The share of Sr replaced by Ca is sought at which the lattice parameter a of SrS (rock salt) comes to 5.89 Å, within 0.02 Å. The lattice parameter a is calculated with PET-MAD-S 1.6 in UPET. The admissible settings are 0, 25, 50, 75 and 100 %, and no others.

The first run is at 75 % and gives 5.80 Å. The result falls short of the target. To find the direction, a second run is made at 25 %, giving 5.97 Å. By a straight line through the last two points, the target lies at about 49 %. Next run at 50 %, the nearest possible setting, gives 5.89 Å. The target is 5.89 Å, and this result is within the tolerance. Total: three runs.